## Share of Cl replaced by Br as a control on the density of AgCl (rock salt)

For AgCl (rock salt), the goal is a density of 5.895 g/cm³ within 0.050 g/cm³, and the share of Cl replaced by Br that gives it is sought through PBEsol calculations in VASP. The available settings were limited to 0, 25, 50, 75 and 100 %.

The first run, at 75 %, gives 6.607 g/cm³.

This is too high, and one run does not show which way to go, so a second run is made at 100 %. It gives 6.832 g/cm³.

Moving the wrong way, the value drifted from the target, so the search turns to 25 %, which gives 6.140 g/cm³.

Since the value moved toward the target without reaching it, the setting is pushed on to 0 %. The result is 5.898 g/cm³.

With this value inside the tolerance, the search stops after four runs.

In the table below, the runs described so far are listed in the order in which they were carried out.

```
share replaced (%)  density (g/cm³)
75                            6.607
100                           6.832
25                            6.140
0                             5.898
```